Choosing the strain along [100] under uniaxial stress for CrPdSeO (Cm) to reach a set density

The question here is at which strain along [100] under uniaxial stress the density of CrPdSeO (Cm) reaches 7.73 g/cm³, within 0.01 g/cm³. We answer it with LDA calculations in VASP. Only the settings -1.5, 0, +1.5 and +3 % were available for the runs.

At 0 %, the starting point, the result is 7.80 g/cm³. Because stretching a crystal usually lowers its density, a result that is too high tells us which side of the range to try next. We therefore choose +1.5 % and obtain 7.73 g/cm³. The search is therefore complete after two runs.